Target: a minimum optical phonon frequency of 110 cm⁻¹ for HfSe2 (CdI2 type), within 1 cm⁻¹. To get there, the biaxial strain in the (0001) plane is changed and each run is calculated in Quantum ESPRESSO with LDA. Runs can be done only at -3, -2, -1 and 0 %.

The first setting tried is -1 %, which gives 102 cm⁻¹. Too low so far, and one run does not show which way to go. A second run at -3 % gives 114 cm⁻¹.

On a linear estimate the target lies at about -2.3 %. The closest setting that can be run is -2 %: 110 cm⁻¹. This meets the target of 110 cm⁻¹. Search ends.